### Screening crystals of space group Cm by formation energy

Among 11 crystals of space group Cm, one with a formation energy of -0.9427 eV/atom is sought. The tolerance is 0.0800 eV/atom. Candidates are calculated one after the other with SevenNet-l3i5 in SevenNet. Earlier calculations supply the mean nearest-neighbour distance. The table gives it for every candidate.

| candidate | mean nearest-neighbour distance (Å) |
|---|---|
| YGa2InO6 | 1.9678 |
| ScGa2InO6 | 1.9527 |
| AlGaIn2P4 | 2.4362 |
| AlGa2As2P | 2.4113 |
| Ni2PdPtIr4Si8 | 2.3852 |
| ScGaO3 | 1.9621 |
| MgZnCd3O5 | 2.0662 |
| MnFe2Ni2Pd | 2.4432 |
| AlGaIn2As4 | 2.5370 |
| AlGaIn2N4 | 1.9916 |
| GePb2C | 2.4806 |

Earlier results cover crystals of space group Cm. In them, a higher formation energy usually accompanies a larger mean nearest-neighbour distance. That trend guides which candidate comes next. The opening candidate is GePb2C, with a result of 0.9400 eV/atom. The result is above the target. So a crystal with a smaller mean nearest-neighbour distance comes next: MgZnCd3O5, at 2.0662 Å. It yields -1.3912 eV/atom. The result is too low. Next comes Ni2PdPtIr4Si8, with a larger mean nearest-neighbour distance of 2.3852 Å. Its value is -0.6261 eV/atom. The search ends without a match. The results so far and the search rule put the wanted mean nearest-neighbour distance between 2.0662 Å and 2.3852 Å. No untried candidate falls in that range. The closest result came from Ni2PdPtIr4Si8, at -0.6261 eV/atom. The search took three runs.